**Adjusting strain along [001] under uniaxial stress to obtain a given density for MnIr (P4/mmm)**

For MnIr (P4/mmm), we seek the strain along [001] under uniaxial stress that brings the density to 14.95 g/cm³, allowing a deviation of 0.01 g/cm³. The values come from unnamed-code calculations with r2SCAN. Calculations are available at 0, +0.75, +1.5 and +2.25 % and at no other settings.

The search opens with a run at 0 %, which gives 15.02 g/cm³. With the current result too high, the next step follows from the fact that stretching a crystal usually lowers its density. That step is +0.75 %, and its value is 14.99 g/cm³. Drawing a straight line through the two latest points, one expects the target at roughly +1.75 %. At +1.5 %, the nearest setting available, the calculation gives 14.95 g/cm³. This meets the target: at +1.5 %, the value is 14.95 g/cm³, after three runs in total.